### BP (wurtzite): matching a target band gap by varying the share of B replaced by Al

We searched for the share of B replaced by Al that gave BP (wurtzite) a band gap of 0.76 eV, within 0.05 eV. The calculations used LDA in GPAW. Runs were possible only at 0, 33.3, 50, 83.3 and 100 %.

A first run at 33.3 % came out at 0.97 eV. That was too high. One run did not show which way to go, so we tried 0 %. It gave 0.79 eV. The result was close enough to the target of 0.76 eV. The search ended after two runs.